To find which of 12 crystals that contain bismuth reaches a minimum direct gap of 1.62 eV (within 0.06 eV), I ran PBEsol in the unnamed code on one candidate after another.

The table below lists the volume per atom of every candidate, as known from earlier calculations.

```
candidate   structure  volume per atom (Å³)
GaBiS3            R3c                21.855
Li7BiO6            R3                 9.818
Bi2SeCl2O       P-4m2                22.503
BiVO4          P4/nbm                12.470
Bi4TeSO4         Cmmm                18.726
InBi2BrO4      P4/mmm                16.577
LaBiTe2O       P4/nmm                28.432
ScBiO3           R-3c                12.923
LaSc2BiO6         R32                12.982
Cs2BiSbTe4       C2/m                38.872
Sc2TaBiO8         I-4                11.206
LaAl2BiO6         R32                10.765
```

I chose the next candidate using a trend from earlier results: for crystals that contain bismuth, a larger volume per atom mostly means a smaller minimum direct gap.

The first candidate is Bi4TeSO4, and its minimum direct gap comes out as 1.19 eV. That is too low. The next candidate has a smaller volume per atom. It is BiVO4, at 12.470 Å³, and it gives 1.38 eV. To bring the value up, Li7BiO6 is chosen for its smaller volume per atom (9.818 Å³). Result: 2.31 eV. Fitting a straight line to the last two results, the target should be at a volume per atom of roughly 11.786 Å³. The closest remaining candidate is Sc2TaBiO8 (11.206 Å³), which gives 1.60 eV. That matches 1.62 eV, so this is the crystal I was after, found in four runs.